A band gap of 1.6 eV, to within 0.1 eV, is the aim of a search among 8 crystals that contain yttrium. Candidates are calculated one at a time with PBE in CP2K 2026.2. The geometries were taken from an earlier relaxation with PBE+D3(BJ).

The mean atomic mass of each candidate is already known and is listed below.

| candidate | mean atomic mass (u) |
|---|---|
| YAsTe2Se2 (P-6m2) | 96.16 |
| YBiTe3 (R3m) | 136.14 |
| YIO (P4/nmm) | 77.27 |
| YScCl6 (R3) | 43.32 |
| Y2AlPd3I2 (I-4m2) | 97.23 |
| Y2TeSeO (R3m) | 80.08 |
| YAlO3 (P3m1) | 32.78 |
| YIn2Bi2As (P-6m2) | 135.24 |

The choice is guided by earlier results for crystals that contain yttrium, in which those with a higher mean atomic mass mostly have a smaller band gap.

For YIO, taken first, the band gap is found to be 3.4 eV. As the value is too high, YIn2Bi2As is calculated next, its mean atomic mass being higher at 135.24 u. The result is 0.0 eV. Linear estimation from the last two results gives a mean atomic mass of about 107.96 u. The nearest remaining candidate, Y2AlPd3I2 (97.23 u), is calculated and gives 0.0 eV. The result falls short of the target, and a candidate with a lower mean atomic mass is therefore chosen, namely Y2TeSeO (80.08 u). It yields 0.4 eV. From the results so far and the rule that guided the search, the wanted crystal is expected to have a mean atomic mass between 77.27 u and 80.08 u. No untried candidate falls in this range, so the search is ended here. The closest result was obtained for Y2TeSeO, with 0.4 eV.